Question: which of the 9 crystals of space group P4/nmm has an isotopically pure lattice thermal conductivity at 300 K of 1.20 W/(m K), within 0.06 W/(m K)? The isotopically pure lattice thermal conductivity at 300 K is calculated with PBEsol in GPAW, one candidate at a time. The transverse speed of sound of each candidate is known from earlier calculations:

| candidate | transverse speed of sound (km/s) |
|---|---|
| CsCdP | 1.75 |
| KNaTe | 1.79 |
| CsLiSe | 1.74 |
| NaLiTe | 2.05 |
| KCdP | 2.21 |
| CaClF | 3.09 |
| CsLiTe | 1.50 |
| CsKS | 1.55 |
| RbLiSe | 1.98 |

The choice is guided by earlier results for crystals of space group P4/nmm, in which those with a higher transverse speed of sound mostly also have a higher isotopically pure lattice thermal conductivity at 300 K.

For KCdP, the first candidate, the isotopically pure lattice thermal conductivity at 300 K is 2.73 W/(m K). Above the target, so the choice moves to a lower transverse speed of sound. CsLiTe (1.50 km/s) gives 1.17 W/(m K). This meets the target of 1.20 W/(m K), so the search ends with this crystal.